### Selecting a candidate by formation energy from crystals that contain hafnium

Question: which of 14 crystals that contain hafnium has a formation energy of −2.0604 eV/atom, within 0.0900 eV/atom? The formation energy is calculated for one candidate at a time with PBE in VASP.

For each candidate, the volume per atom is already known from earlier calculations:

| candidate | structure | volume per atom (Å³) |
|---|---|---|
| Hf2Si2PI | P4mm | 19.98 |
| HfV2MoS8 | Cmmm | 19.30 |
| ZrHfSe4 | I4_1/a | 24.39 |
| ZrHf5C6 | C2/m | 12.63 |
| Hf2Ti3C2N3 | Imm2 | 10.80 |
| HfCoNi | P-4m2 | 13.61 |
| HfZn2GeO6 | R3 | 10.86 |
| Hf2FeIr5B2 | P4/mbm | 13.70 |
| HfTiC2 | P6_3mc | 13.03 |
| Hf2Mn3CuBi3 | P6_3/mcm | 19.98 |
| ZrHfSi2O8 | C222 | 11.60 |
| HfCo2RhIr3As4 | Amm2 | 15.05 |
| Hf2GeO6 | P-3m1 | 10.43 |
| Hf2CoRu3Si4 | C222 | 15.03 |

As earlier results for crystals that contain hafnium show, a larger volume per atom usually means a higher formation energy. Candidates are chosen with this in mind.

A first calculation for ZrHf5C6 returns −0.9978 eV/atom. Too high. Moving to a smaller volume per atom, the next candidate is Hf2GeO6 (10.43 Å³), which gives −2.6143 eV/atom. Linear estimate from the last two results: a volume per atom of about 11.18 Å³. The closest candidate left is HfZn2GeO6, at 10.86 Å³, which yields −2.0674 eV/atom. Target of −2.0604 eV/atom met. This crystal is the one the search was after.